We calculate the extinction coefficient at 589 nm of 8 crystals that contain titanium one by one with PBEsol in VASP 6.6.1 until one lands within 0.005 of 1.875. The table below lists the minimum direct gap of each candidate from earlier calculations.

| candidate | minimum direct gap (eV) |
|---|---|
| TiSnF6 (Fm-3m) | 2.47 |
| TiO2 (Pbca) | 2.32 |
| TiGeO3 (cubic perovskite) | 2.07 |
| TiSnBr6 (Fm-3m) | 1.26 |
| PbTiO3 (cubic perovskite) | 1.56 |
| CaTiO3 (cubic perovskite) | 2.31 |
| TiSnCl6 (Fm-3m) | 1.46 |
| BaTiO3 (P4mm) | 2.17 |

Earlier results show a trend within crystals that contain titanium. A larger minimum direct gap mostly comes with a lower extinction coefficient at 589 nm, which points to the next candidate.

The search begins with BaTiO3. Its extinction coefficient at 589 nm comes out at 0.019. Too low. The next choice is TiSnBr6, with a smaller minimum direct gap of 1.26 eV, and it returns 1.875. This crystal meets the target of 1.875, so the search ends after two runs.